# Finding the biaxial strain in the (001) plane that gives BaSe (rock salt) a chosen density

At which biaxial strain in the (001) plane does the density of BaSe (rock salt) reach 4.949 g/cm³, within 0.010 g/cm³? Calculations with PBE+D3(BJ) in CP2K answer this. Calculations can be run only at the settings -0.75, 0, +0.75 and +1.5 %, so the answer has to be taken from among these values.

The first run, at -0.75 %, gives 5.080 g/cm³.
It is known that stretching a crystal usually lowers its density. As the value obtained so far is too high, the search moves to +0.75 %, and the result there is 4.949 g/cm³.
This result, 4.949 g/cm³ at +0.75 %, lies within the tolerance, and the search ends after two runs.